The biaxial strain in the (0001) plane is sought at which WSiC2 (P3m1) has a volume per atom of 12.092 Å³, within 0.020 Å³, using calculations with PBE in CP2K. Runs could be performed at 0, +0.75, +1.5 and +2.25 % and at no other settings.

A first calculation at 0 % gives 11.698 Å³. The value so far is too low. Since stretching a crystal usually gives it more volume, the next setting is +0.75 %, which gives 11.830 Å³.

By a linear estimate from the last two runs, the target lies at about +2.24 %. The nearest setting, +2.25 %, yields 12.096 Å³. The search thus ends after three runs, the target of 12.092 Å³ being met within the tolerance.